Which of 15 crystals of space group P-6 has a maximum zone-centre phonon frequency without LO shift of 368 cm⁻¹, within 20 cm⁻¹? Candidates are calculated one by one, using PET-OMat-S in UPET. Values of mean nearest-neighbour distance from earlier calculations are available for all candidates and are given here.

```
candidate,mean nearest-neighbour distance (Å)
Ba2CuS3,2.495
ZrMoN2,2.110
Ta3Co3SiGe2,2.442
Ca2Hg2SeC,2.814
Si3Pb3P8,2.382
Mg5Co9As7,2.407
Mg5Co9P7,2.297
NbMoN2,2.066
Pt6SiGe2,2.481
ZrCrN2,2.012
Co6SiGe2,2.379
Mg5Co9Sb7,2.574
VW2N3,2.028
Ba3Hg3As2P,3.157
ZrRuWN3,2.115
```

The selection draws on earlier results for crystals of space group P-6, in which a larger mean nearest-neighbour distance has mostly been accompanied by a lower maximum zone-centre phonon frequency without LO shift.

Ba3Hg3As2P was calculated first and gives 157 cm⁻¹. This is below the target, so a crystal with a smaller mean nearest-neighbour distance was chosen next: Ca2Hg2SeC, whose mean nearest-neighbour distance is 2.814 Å. It gives 302 cm⁻¹. From the last two results, a linear estimate puts the target at a mean nearest-neighbour distance of roughly 2.658 Å. Among those left, Mg5Co9Sb7 is nearest with 2.574 Å. It yielded 275 cm⁻¹. The result for Mg5Co9Sb7 moved away from the target, contrary to the rule of thumb, so the mean nearest-neighbour distance is not the only factor at work. Next comes Mg5Co9As7, chosen for its smaller mean nearest-neighbour distance of 2.407 Å because the last result was too low, and it yields 315 cm⁻¹. The straight line through the two latest results meets the target at a mean nearest-neighbour distance of about 2.186 Å. Among the remaining crystals ZrRuWN3, with 2.115 Å, is closest, and its result is 654 cm⁻¹. The last two results, joined by a straight line, point to a mean nearest-neighbour distance of about 2.361 Å. Co6SiGe2, with 2.379 Å, is the closest remaining candidate and gives 374 cm⁻¹. Co6SiGe2 meets the target with 374 cm⁻¹, after six runs.